One by one, 13 crystals that contain ruthenium are calculated with MACE-MPA-0 in MACE 0.3.16, with the goal of finding a maximum zone-centre phonon frequency without LO shift of 1355.7 cm⁻¹ within 20.0 cm⁻¹.

For each candidate, the table below lists the volume per atom obtained in earlier calculations.

```
candidate      structure  volume per atom (Å³)
Ta2Co3IrRu2         C2/m                 13.72
TiTa2RuPb4O12     I4/mmm                 13.32
HfRuPb2O6           I4/m                 13.48
RuSe2             rutile                 20.62
ZnNiRu2           P4/mmm                 13.06
RuO2              rutile                 10.97
Co2NiRuSi8           R3m                 13.61
ZrTaNbRu3           P4mm                 16.73
Na4RuO4             I4/m                 13.94
Al6NiPt2Ru3         Cmmm                 13.63
La2Fe3Ru3Si4        P2/m                 16.14
Ru2Si3Ge           Pn-3m                 15.77
CoRuH3              Cmcm                  6.84
```

Within crystals that contain ruthenium, earlier results link a larger volume per atom to a lower maximum zone-centre phonon frequency without LO shift in most cases, which offers a guide for the search.

We begin with ZnNiRu2, for which the calculation gives 206.6 cm⁻¹. As the value is too low, the next candidate should have a smaller volume per atom. For CoRuH3, with 6.84 Å³, the calculation gives 1358.2 cm⁻¹. The search thus ends with this crystal, which matches the target of 1355.7 cm⁻¹ within the tolerance. In total it took two runs.